# Finding the strain along [1-100] under uniaxial stress that gives NaCoO2 (R-3m) a target band gap

Which strain along [1-100] under uniaxial stress gives NaCoO2 (R-3m) a band gap of 3.975 eV, to within 0.006 eV? Runs with HSE06 in VASP settle the question. The crystal structures were relaxed with r2SCAN before these calculations. You can run the calculation only at 0, +0.8, +1.6 and +2.4 %.

A first calculation at 0 % gives 4.058 eV.

The first value is too high, and the setting behind it already lies at the edge of the range. The remaining candidates all lie on one side, and +0.8 % comes next. It yields 4.019 eV.

Drawing a straight line through the last two results puts the target near +1.70 %. The run at +1.6 %, the nearest setting, gives 3.979 eV.

That meets the target within the tolerance. The search ends here, after three runs.